At which biaxial strain in the (001) plane does the mean nearest-neighbour distance of MnFe2Ni5Pd4 (Pmm2) come to 2.5586 Å, within a tolerance of 0.0002 Å? Calculations with PBEsol, carried out in the unnamed code, are used to answer this. Runs were possible at -2, -1, 0, +1 and +2 % only, and the discussion below is confined to these settings.

The search begins at 0 %, where the result is 2.5552 Å.
At +1 %, the calculation gives 2.5585 Å. This setting was selected because the preceding value was too low and because stretching a crystal usually moves its atoms apart.
This lies within the tolerance, and the search therefore ends after two runs.